The task is to find the pressure at which SiO2 (P4_32_12) has a band gap of 5.389 eV. A result within 0.030 eV counts. We use LDA in VASP. Before these calculations, each structure was relaxed with PBEsol. The answer must come from the settings we can actually run. Those are 0, 2.5, 5, 7.5 and 10 GPa, and only those.

Our starting point is 0 GPa. There the value is 5.315 eV.

The first run sat at the edge of the available settings. Its result was too low, so every remaining candidate lies on one side. We try 2.5 GPa and get 5.478 eV.

No setting reaches the target. The target of 5.389 eV lies between the results for 0 GPa and 2.5 GPa, which are neighbours, but neither is within the tolerance. The closest is 0 GPa, with 5.315 eV. A straight line between the two results reaches the target at about 1.1 GPa.